### Searching crystals that contain germanium for a chosen effective electron mass

The question here is which of 10 crystals that contain germanium has an effective electron mass of 0.34 mₑ, within 0.01 mₑ. The effective electron mass is calculated one candidate at a time with r2SCAN in VASP. The crystal structures used here had been relaxed beforehand with a different method, PBEsol.

Earlier calculations give the minimum direct gap for every candidate, as shown in the following table.

```
candidate	structure	minimum direct gap (eV)
HfGeO4	Pmn2_1	2.74
KNaGeF6	F-43m	6.92
HfTiGe2O6	P4/mmm	2.04
Si3Ge5	P-43m	0.74
SiGe2SnO8	P3m1	3.47
Y2SiGeO7	C2/m	5.14
Si3GeSn2N8	Pm	2.40
Mg2GeO4	spinel	4.05
Ge4SnTe4S	R3m	0.50
ZrSi2GeO8	I-4m2	2.17
```

Earlier results for crystals that contain germanium show that those with a larger minimum direct gap mostly also have a larger effective electron mass. This was used to guide the choice of candidates.

Starting with Ge4SnTe4S, the effective electron mass comes out as 0.12 mₑ. The result lies below the target, so SiGe2SnO8 is tried next, as its minimum direct gap is larger (3.47 eV). It gives 0.42 mₑ. The last two results give a straight line. The target lies at a minimum direct gap of about 2.68 eV. Of the candidates left, HfGeO4 is closest (2.74 eV). It gives 0.39 mₑ. A linear estimate points to a minimum direct gap of about 1.52 eV. Among the remaining crystals, HfTiGe2O6 is closest (2.04 eV). For it, 0.28 mₑ is found. A straight line through the two latest results points to a minimum direct gap near 2.42 eV. The remaining candidate closest to this is Si3GeSn2N8 (2.40 eV). The calculation yields 0.33 mₑ. Since this lies within the tolerance, this crystal is the one being searched for.